The task: find the shear strain between [001] and [010] at which AlGaIn4P6 (Cm) has a band gap of 0.95 eV, within 0.01 eV. We calculate with PBE+D3(BJ) in CP2K. PBEsol supplies the relaxed structures on which these calculations rest. Runs are available at 0, +1.12, +2.25 and +3.38 % and at no other setting, so the answer must be one of these.

At 0 %, our first run yields 1.03 eV. Our first choice is the setting at one end of the range, and the result is too high. Only one side is left to search. We continue with +1.12 %, which gives 1.01 eV. The last step goes the right way but not far enough, so we move on to +2.25 %. It gives 0.98 eV. A straight line through the last two runs reaches the target at about +3.4 %. The nearest available setting is +3.38 %, which gives 0.95 eV. This result meets the target within the tolerance, and the search ends.